The question here is at which pressure the Fermi velocity of AlRu (CsCl type) comes to 6.04 ×10⁵ m/s, to within 0.01 ×10⁵ m/s. Calculations with LDA in Quantum ESPRESSO are used to find it. Only the following settings can be computed: 0, 2.5, 5 and 7.5 GPa.

We begin at 2.5 GPa, which gives 5.91 ×10⁵ m/s.

Since the result is too low and one run does not show which way to move, a second run follows at 0 GPa. It yields 5.83 ×10⁵ m/s.

If we draw a straight line through the last two results, it meets the target near 6.6 GPa. We therefore run at 7.5 GPa, the closest available setting, and obtain 6.04 ×10⁵ m/s.

This is within the tolerance, so the search ends here.